Here we search among 12 films with (11-20) faces for one with a minimum direct gap of 0.870 eV, within 0.070 eV. Each candidate is calculated in turn with PBEsol in VASP. For each candidate, the mean nearest-neighbour distance is available from previous calculations and is listed below.

```
candidate          crystal structure    film  mean nearest-neighbour distance (Å)
AlTlAsP(11-20)                  P3m1   8.2 Å                                2.443
ScAlO3(11-20)                    R3m   6.4 Å                                1.867
Mg2AsCl(11-20)                   R3m   8.7 Å                                2.474
InBSbN(11-20)                   P3m1   7.2 Å                                1.819
AlGaSbAs(11-20)                  R3m  12.6 Å                                2.506
CdPbTe2(11-20)                  R-3m   8.8 Å                                2.860
In5Sb3AsP(11-20)                 R3m   6.7 Å                                2.682
Mg3Hg2SeS4(11-20)                R3m   6.2 Å                                2.441
Li2TaSbO6(11-20)                 R-3   7.8 Å                                1.919
ZnAlSbTe(11-20)                  R3m   8.7 Å                                2.618
Na6BiSb(11-20)                 P-6m2  10.7 Å                                3.086
ScInO3(11-20)               P6_3/mmc   5.1 Å                                2.000
```

Among films with (11-20) faces, a larger mean nearest-neighbour distance has mostly gone together with a smaller minimum direct gap in earlier results. This helps us decide which candidate to try.

We start with In5Sb3AsP(11-20), which gives 0.531 eV. To bring the result up, we choose AlGaSbAs(11-20), whose mean nearest-neighbour distance is smaller at 2.506 Å. The calculation gives 0.614 eV. Drawing a straight line through the last two points, we expect the target at a mean nearest-neighbour distance of roughly 1.963 Å. ScInO3(11-20), with 2.000 Å, is nearest among those left. Its result is 1.958 eV. A straight line through the last two results puts the target at a mean nearest-neighbour distance of about 2.410 Å. Of the candidates left, Mg3Hg2SeS4(11-20) comes nearest (2.441 Å), and it gives 1.718 eV. To bring the result down, we choose Mg2AsCl(11-20), whose mean nearest-neighbour distance is larger at 2.474 Å. The calculation gives 0.908 eV. The value agrees with the target within the tolerance, and the search is complete after five runs.